# Dependence of the volume per atom of CaZnAg (C2/m) on the biaxial strain in the (001) plane

To determine the biaxial strain in the (001) plane at which CaZnAg (C2/m) attains a volume per atom of 20.84 Å³, within 0.03 Å³, a series of PET-OMAD-S calculations was carried out in UPET. Calculations are available only at -1.5, -0.75, 0, +0.75 and +1.5 %, so the search is confined to these settings.

Starting at 0 %, the calculation gives 21.11 Å³.

It is known that stretching a crystal usually gives it more volume. As the result so far was too high, the search continued with -1.5 %, yielding 20.83 Å³.

That result falls within the tolerance, which brought the search to an end.